# Determination of the pressure that gives CaSn2PbO6 (P4/mmm) the required volume per atom

The pressure is varied until the volume per atom of CaSn2PbO6 (P4/mmm) equals 12.69 Å³ to within 0.05 Å³. Each run is a calculation with PET-MAD-S 1.6 in UPET. Runs can be carried out at 0, 4, 8, 12 and 16 GPa only.

At 4 GPa, the starting point, the calculation returns 12.94 Å³.

The present value is too high. As pressure lowers the volume per atom, the appropriate next setting is 8 GPa. The calculation at this setting gives 12.68 Å³.

This value agrees with the target of 12.69 Å³ within the tolerance, so no further run is required.

By interpolation between the runs, exactly 12.69 Å³ corresponds to a setting of approximately 7.85 GPa.